How to find the biaxial strain in its plane that gives Ge2Sn2Se5S3 (single layer) a wanted minimum direct gap

Our question is simple to state: what biaxial strain in its plane brings the minimum direct gap of Ge2Sn2Se5S3 (single layer) to 0.43 eV, to within 0.01 eV? Calculations with LDA in GPAW will tell us. The geometry of each crystal comes from an earlier relaxation with PBEsol, a separate method. Runs are available at -1.2, 0, +1.2 and +2.4 % and at no other settings.

Starting at 0 %, the calculation returns 0.35 eV. This falls short of the target. To find out which way to move, we make a second run at +1.2 %, which gives 0.42 eV. This is within the tolerance of the target, so the search ends here after two runs.